### Finding the thickness of a film with (0001) faces that gives LiNbO3 (R-3) a chosen electron affinity

Using optB88-vdW in SIESTA, we look for the thickness of a film with (0001) faces that brings the electron affinity of LiNbO3 (R-3) to 2.96 eV, within 0.01 eV. For the structure relaxation, PBEsol was used, which is not the method behind the values shown here. The set of allowed settings is limited to 4.7, 9.4, 14.2 and 18.9 Å.

At 14.2 Å, the first run gives a value of 2.99 eV. That is too high. To find out which way to move, a second run at 18.9 Å is needed. It gives 3.00 eV.

That step moved away from the target. We therefore go to the other side, to 4.7 Å, which gives 2.77 eV. One result at 4.7 Å and one at 14.2 Å enclose the target. The next step is 9.4 Å, between them, with a result of 2.96 eV. That is close enough to 2.96 eV, and no further runs are needed.